We want the share of Na replaced by Li at which NaH (rock salt) has an electronic permittivity of 2.90, to within 0.05. To find it we run r2SCAN in the unnamed code at several settings. Runs are possible only at 0, 25, 50, 75 and 100 %.

Starting point: 100 %, which gives 3.89. The first run sat at one end of the available range and came out too high, so only settings on one side remain. The next run uses 50 % and gives 3.19. A linear estimate from the last two runs points to about 29 %. We run at the closest available setting, 25 %, and get 3.01. From the last two runs, a straight line predicts the target at roughly 10 %. The nearest setting on offer is 0 %. It yields 2.88. That is close enough to 2.90 to count, so the search ends after four runs.